# Finding the pressure that gives AlF3 (R-3c) the wanted lattice parameter a

The question for this entry: at which pressure does the lattice parameter a of AlF3 (R-3c) reach 4.49 Å, within 0.02 Å? We answer it with PET-MAD-S 1.6+D3(BJ) calculations in UPET 0.3.1. Calculations can be done at 0, 2.5, 5 and 10 GPa, and at no other setting.

A first calculation at 0 GPa yields 4.82 Å. The current result is too high. It helps to recall that pressure usually shortens the lattice parameters. Following that, we moved to 5 GPa, with a result of 4.60 Å. Since the last step fell short, the next setting is 10 GPa, beyond it. It yields 4.49 Å. The result lies within the tolerance, and we stop the search at this point.

The table below collects every run mentioned so far, kept in the order it was carried out.

```
pressure (GPa)  a (Å)
0                4.82
5                4.60
10               4.49
```